The aim here is a minimum direct gap of 3.20 eV for LiCuCl2 (R-3m), to within 0.01 eV, by adjusting the pressure. Each trial is a calculation with r2SCAN in GPAW. Only the following settings can be computed: 0, 3, 6, 9 and 12 GPa.

A first calculation at 0 GPa yields 2.62 eV. The first run already used a setting at one end of the available range, and its result came out too low. That leaves only settings on one side to try, so the next run uses 6 GPa. It gives 3.15 eV.

Continuing in the same direction, to 9 GPa, gives 3.17 eV, since the previous step had not gone far enough. The last two points, joined by a straight line, suggest about 13.5 GPa. So the next run is at 12 GPa, the nearest setting, with a result of 3.20 eV. At 12 GPa the result is 3.20 eV, which meets the target of 3.20 eV. The search took four runs.